Finding the share of Al replaced by B at which AlN (wurtzite) reaches a target volume per atom

For AlN (wurtzite), we look for the share of Al replaced by B that brings the volume per atom to 9.73 Å³, within 0.20 Å³. The runs are done with PBEsol in VASP 6.6.1. Runs can only be done at 0, 16.7, 66.7, 83.3 and 100 %. Nothing in between is available.

A first run at 100 % gives a value of 5.88 Å³.

Run 1 was at an end of the available range. The value was too low. The search continues on the one remaining side. Setting 66.7 % gives 7.18 Å³.

Joining the last two results by a straight line gives about 1 % for the target. At 0 %, the nearest setting, the result is 10.46 Å³.

From a linear estimate through the last two points, the target lies near 15 %. The closest available setting, 16.7 %, yields 9.60 Å³.

This lies within the tolerance, and the search ends.